Search among crystals of four elements for a target minimum optical phonon frequency

Which of 10 crystals of four elements has a minimum optical phonon frequency of 117 cm⁻¹, within 4 cm⁻¹? The search answers this by calculating one candidate at a time with GFN1-xTB in tblite 0.8.0. The following table gives the mean atomic mass of each candidate, known beforehand.

```
candidate   structure  mean atomic mass (u)
HfTi3C3N          R3m                  46.5
Ga5SbAs3P         R3m                  72.6
Al2InAuP4        Pmm2                  61.2
Ga4SbAsP2        Amm2                  67.2
Ga4SbAs2P       I-42m                  72.7
B4SbAsP2           Cm                  37.7
ScIn6BN8        P-42m                  53.5
ZrTi5C2N2          C2                  38.3
WMoSe2S2        P-6m2                  83.6
Ga5SbAs2P4         Cm                  62.0
```

Among crystals of four elements, a higher mean atomic mass mostly goes with a lower minimum optical phonon frequency. The search uses this to pick candidates.

Candidate 1 is Al2InAuP4, with a minimum optical phonon frequency of 47 cm⁻¹.

The value is below the target. The next candidate should have a lower mean atomic mass. B4SbAsP2 has 37.7 u, and it gives 114 cm⁻¹.

This value is close enough to the target. No further crystal is checked.